Selecting from crystals that contain oxygen by volume per atom

We calculate the volume per atom of 10 crystals that contain oxygen one after another, with PBEsol in VASP, until one lands within 0.2 Å³ of 14.1 Å³. The following list shows the mean atomic mass, known for all candidates.

| candidate | structure | mean atomic mass (u) |
|---|---|---|
| KLaTi2O6 | Pmm2 | 37.0 |
| In2CO | P-6m2 | 64.4 |
| Ca2ZnWO6 | I4/m | 42.5 |
| ScAl2BiO6 | I-42m | 40.4 |
| Cs2K3AgTeO2 | P-4m2 | 72.3 |
| Ba2CaMoO6 | I4/m | 50.7 |
| Sr2RuBiO6 | Fm-3m | 58.1 |
| La2ZrPbO6 | I-42m | 67.2 |
| ScBiO3 | cubic perovskite | 60.4 |
| Zr3N2O3 | Cmcm | 43.7 |

Among crystals that contain oxygen, earlier results show that a higher mean atomic mass mostly goes with a larger volume per atom. This guides the choice.

The first candidate is Cs2K3AgTeO2, with a volume per atom of 33.2 Å³. Since the value is too high, we choose KLaTi2O6, whose mean atomic mass is lower at 37.0 u. Its result is 11.8 Å³. The linear estimate from the last two results is a mean atomic mass of about 40.8 u. The nearest remaining candidate is ScAl2BiO6, at 40.4 u, which gives 10.0 Å³. The result for ScAl2BiO6 moves away from the target, against the rule of thumb, so the mean atomic mass does not decide everything. Since the value is too low, we choose Ba2CaMoO6, whose mean atomic mass is higher at 50.7 u. Its result is 14.5 Å³. That is too high, so the next candidate has a lower mean atomic mass: Zr3N2O3, at 43.7 u. It gives 14.1 Å³. This crystal meets the target of 14.1 Å³. The search ends after five runs.